Identifying a crystal with a target band gap among crystals of space group I-4 that contain nitrogen

Which of 8 crystals of space group I-4 that contain nitrogen has a band gap of 1.2 eV, within 0.1 eV? We calculated the band gap with PBEsol in ABINIT, one candidate at a time.

The candidates and their previously known mean atomic mass are as follows.

```
candidate  mean atomic mass (u)
Li8PH2N                       9
NaLi3H8N4                     7
Ga4InN5                      46
AlGaIn2N4                    48
Li3AgH8N4                    12
KLi3H8N4                      8
Mg2SiSnN4                    31
Li3TlH8N4                    18
```

For crystals of space group I-4 that contain nitrogen, earlier results indicate that the band gap is mostly smaller where the mean atomic mass is higher. The search made use of this relation.

1. We began with Mg2SiSnN4, for which the band gap is 2.1 eV.
2. Since the result is too high, AlGaIn2N4, whose mean atomic mass is higher at 48 u, was calculated next, giving 1.0 eV.
3. Fitting a straight line to the last two points, the target corresponds to a mean atomic mass near 45 u. Ga4InN5, at 46 u, is the nearest candidate left and yields 1.2 eV.

With the tolerance met, this crystal is identified as the one sought.